### Selecting among crystals of space group Pmm2 that contain oxygen by maximum zone-centre phonon frequency without LO shift

There are 12 crystals of space group Pmm2 that contain oxygen to choose from. The aim is a maximum zone-centre phonon frequency without LO shift of 413 cm⁻¹, within 20 cm⁻¹. Candidates are calculated one after the other with MACE-MPA-0 in MACE. Earlier calculations give the bulk modulus of each candidate. The table lists them.

\begin{tabular}{lr}
\hline
candidate & bulk modulus (GPa) \\
\hline
ScCuSO & 93.0 \\
WSi3O8 & 253.2 \\
KLaHf2O6 & 144.4 \\
YCuSO & 91.7 \\
NaLaTi2O6 & 143.9 \\
Ba2LaCu2BiO7 & 94.5 \\
Sr2ZrHfO6 & 141.8 \\
CaTi2PbO6 & 78.0 \\
Ca2ScTaO6 & 102.7 \\
BaSrZr2O6 & 142.5 \\
CsYSO & 38.6 \\
SrCaHf2O6 & 137.9 \\
\hline
\end{tabular}

Among crystals of space group Pmm2 that contain oxygen, a higher bulk modulus mostly goes with a higher maximum zone-centre phonon frequency without LO shift. Earlier results show this. We use it to choose the next candidate.

The first candidate is Sr2ZrHfO6. Its maximum zone-centre phonon frequency without LO shift comes out at 780 cm⁻¹.

The value lies above the target. So the next candidate should have a lower bulk modulus. We take CsYSO, whose bulk modulus is 38.6 GPa. The result is 378 cm⁻¹.

Since the result is too low, the next candidate has a higher bulk modulus. It is YCuSO, whose bulk modulus is 91.7 GPa. The calculation gives 411 cm⁻¹.

The value meets the target of 413 cm⁻¹. The search ends with this crystal.